Calculations with PET-OMat-S, run in UPET 0.3.1, can tell us at which share of Cd replaced by Zn the lattice parameter c of CdHgTeS (R3m) comes to 21.89 Å, within a tolerance of 0.05 Å. Only the following settings can be computed: 0, 33.3, 66.7 and 100 %.

At 100 %, the starting point, the result is 20.97 Å. The first run already used a setting at one end of the available range, and its result came out too low. That leaves only settings on one side to try, so the next run uses 66.7 %. It gives 21.23 Å. The direction was right and the step too small. At 33.3 %, further along, the result is 21.53 Å. The result has moved toward the target but has not reached it, so we continue to 0 % and get 21.89 Å. That result lies within the tolerance, and the search ends here, after four runs.